The transverse strain of ScTaO4 (Pnc2) is to be brought to -0.27 % (tolerance 0.05 %) by varying the strain along [001] under uniaxial stress. Each run uses MACE-MPA-0 in MACE. Runs can be set up at -1.6, -0.8, +0.8 and +1.6 %. Intermediate settings are not possible.

Run 1, at +1.6 %, gives -0.47 %.

Current value: too low. Since a crystal that is stretched in one direction usually shrinks across it, the next setting is +0.8 %. Result: -0.24 %.

The target was -0.27 %, and this result is within tolerance. Done.